### Which pressure gives SrZnOsO4 (I4mm) the density I wanted

The question is at which pressure the density of SrZnOsO4 (I4mm) reaches 7.31 g/cm³, within 0.02 g/cm³. I answered it with PET-OMat-S calculations in UPET. Keep in mind that I can only compute at 0, 1.5, 3 and 6 GPa.

First I tried 0 GPa. That gives 7.23 g/cm³. So far the value is too low. We know that pressure raises the density, so the next setting I tried was 1.5 GPa. It gave 7.31 g/cm³. That meets the target within the tolerance, after two runs.